Task: find, among 10 films that contain silicon, a crystal whose ionisation energy is 4.49 eV (tolerance 0.10 eV). Method: revPBE, program: SIESTA, one candidate per run. The geometries come from an earlier relaxation with PBE. Previous calculations provide the band gap of all candidates. They are collected in the following table.

```
candidate         crystal structure              film  band gap (eV)
ZnSiO3(100)                    C2/m             5.0 Å            2.2
SiGe3(11-20)                   P3m1  10.0 Å, H-capped            1.3
TiSiO4(110)                  I4_1md             8.8 Å            2.3
SiC(110)                zinc blende   4.6 Å, H-capped            2.8
SiGeO4(100)                    Cmmm            12.3 Å            2.5
BaAl2Si2(010)                  Pnma             8.5 Å            0.5
CaAl2SiPb(11-20)               P3m1             4.3 Å            0.7
Ti2SiTe6(010)                  C2/m             3.6 Å            0.5
SiGeN2O(100)                   P2_1            19.3 Å            3.0
Si2GeC(11-20)                   R3m             3.5 Å            0.6
```

Within films that contain silicon, earlier results show that candidates with a larger band gap mostly have a higher ionisation energy. The next candidate is chosen accordingly.

First candidate: SiGeO4(100), with 7.83 eV. The value is above the target. The next candidate, BaAl2Si2(010), has a smaller band gap of 0.5 eV and yields 3.26 eV. Too low, so a larger band gap is chosen: SiGe3(11-20), at 1.3 eV. Result: 4.48 eV. This crystal meets the target 4.49 eV within the tolerance, so it is the one sought. The search ends after three runs.